We sought, among 10 crystals that contain sulfur, one with a minimum direct gap of 0.6 eV, within 0.1 eV. The minimum direct gap was calculated for one candidate at a time, using MS2 in GPAW. Each structure had been relaxed with HSE06 before the present calculations.

Known values of the mean atomic mass for all candidates are given in the following table.

```
candidate            mean atomic mass (u)
Ag2HgGeSe2S2 (Fmm2)                 88.88
CdCu2SiSe2S2 (Fmm2)                 61.21
BaS2 (Immm)                         67.15
GaBiSO6 (P312)                      45.20
ZnS (wurtzite)                      48.72
Al3CuP2S2 (P-4m2)                   33.82
CdAg2GeSe2S2 (Fmm2)                 77.86
Cu2ZnSnS4 (I-4)                     54.93
CaS2 (Immm)                         34.73
Al2CuAsS2 (I-4m2)                   42.76
```

Among crystals that contain sulfur, a higher mean atomic mass has mostly gone with a smaller minimum direct gap in earlier results. The search was guided by this relation. With ZnS as the first candidate, the minimum direct gap is 2.5 eV. With the value above the target, we turned to Ag2HgGeSe2S2, whose mean atomic mass is higher at 88.88 u, giving 0.2 eV. From the last two results, a straight line meets the target at a mean atomic mass of roughly 81.90 u. Among those left, CdAg2GeSe2S2 is nearest with 77.86 u, and its result is 0.4 eV. Assuming a linear relation between the last two points, the target corresponds to a mean atomic mass of roughly 66.84 u. Among the candidates left, BaS2 is closest at 67.15 u, and it yields 2.0 eV. With the results in hand and the search rule applied, the wanted crystal is expected to have a mean atomic mass between 67.15 u and 77.86 u. Among the candidates not yet tried, none lies in that range, and the search therefore ends here. The closest value was found for CdAg2GeSe2S2, namely 0.4 eV.